The question is at which biaxial strain in the (100) plane the mean nearest-neighbour distance of ZnCdO2 (P-4m2) reaches 2.0594 Å, within 0.0007 Å. I answered it with PBE calculations in GPAW 26.7.0. The set of possible settings is fixed: -1, -0.5, 0, +0.5 and +1 %.

The first run, at 0 %, gives 2.0630 Å. So far the value is too high. The next setting follows from the fact that stretching a crystal usually moves its atoms apart, which points to -1 %. Its result is 2.0555 Å.

The straight line through the two most recent points crosses the target at about -0.48 %. Running at -0.5 %, the nearest option, gives 2.0591 Å. This is close enough to 2.0594 Å, and the search ends after three runs.